Which of 14 crystals of space group C2/m that contain nitrogen has an effective hole mass of 0.481 mₑ, within 0.007 mₑ? The effective hole mass is calculated with PBE in SIESTA 5.4.2, one candidate at a time. The crystal structures were relaxed beforehand with PBEsol.

Known values of the band gap, from previous calculations, for all candidates:

```
candidate    band gap (eV)
YAlInN3              1.549
Sc3InN4              0.961
Sc4GaInN6            1.013
ScAl6GaN8            2.636
Sc5Al2N7             0.335
Sc5InN6              0.490
Sc4AlInN6            0.921
Sc3GaN4              0.561
Sc4GaN5              0.409
Sc9Al2InN12          0.458
Sc2Al2InN5           1.757
Sc9AlIn2N12          0.630
YAl6GaN8             2.733
Sc3BiN4              0.621
```

Previous results on crystals of space group C2/m that contain nitrogen indicate that the effective hole mass is mostly larger when the band gap is larger. This trend directs the search. First, Sc2Al2InN5 is calculated. Result: 0.588 mₑ. Above target, so the next candidate is Sc5InN6, with a smaller band gap of 0.490 eV. It gives 0.477 mₑ. With this result inside the tolerance, the crystal is identified and the search is complete after two runs.